The question for CoIrRu (P3m1) is at which pressure its maximum atomic spin moment reaches 1.144 μB, within 0.008 μB. We answer it with PBEsol calculations in VASP. It is worth keeping in mind that the runs are limited to a fixed set of settings, namely 0, 3, 6 and 12 GPa.

Our first run is at 0 GPa. It gives 1.300 μB.

Since the first run, made at the end of the range, gave a value that was too high, every setting that could lower it lies on the same side. We take 6 GPa next and find 1.224 μB.

The linear estimate from the last two runs is about 12.3 GPa. The nearest available setting is 12 GPa, and there the value is 1.146 μB.

Since this lies within the tolerance, no further runs are needed. In total the search took three runs.